The task is to find a strain along [001] under uniaxial stress for TiAl (P4/mmm). At that strain along [001] under uniaxial stress, the mean nearest-neighbour distance should be 2.7972 Å, within 0.0007 Å. Calculations with HSE06 in the unnamed code answer this. The settings at which a calculation may be performed are restricted to -1, -0.5, 0, +0.5 and +1 %.

The search begins at 0 %. There the value is 2.8029 Å.

This is too high. One run does not show which way to go. So the second run is at -1 %. It gives 2.8101 Å.

Draw a straight line through the last two results. It meets the target near +0.79 %. The closest setting is +1 %, which gives 2.7967 Å.

This result is within the tolerance. In total the search used three runs.